At which strain along [0001] under uniaxial stress does the uniaxial stress of Y2Te2O (P-6m2) come to -3.7 GPa, within 0.3 GPa? This is determined by calculations with r2SCAN in VASP. No settings other than -2, -1, +1 and +2 % can be run.

A first run at +1 % gives a value of 1.7 GPa.

The result so far is too high, and more stretching needs more tensile stress. On that basis the search continues with -1 %, which returns -1.8 GPa.

A straight line through the two latest points meets the target near -2.1 %, so -2 % is chosen. Result: -3.7 GPa.

This is within tolerance of the target, and the search ends.